## Setting the band gap of Mo2TeSe2S (Cm) through the strain along [001] under uniaxial stress

At what strain along [001] under uniaxial stress does the band gap of Mo2TeSe2S (Cm) come to 0.404 eV, within 0.010 eV? The runs below, done with PBE+D3(BJ) in VASP 6.6.1, answer this. I should say that runs are possible at -1.2, 0, +1.2 and +2.4 % and at nothing in between.

The first run was at 0 %, with a result of 0.580 eV. This is above the target, but a single run doesn't show which way to move. A second run at +1.2 % gave 0.492 eV. Going by a straight line through the last two points, the target should be reached near +2.4 %. The nearest available setting, +2.4 %, gave 0.406 eV. This result is close enough to 0.404 eV, so no further runs are needed. The search took three runs in total.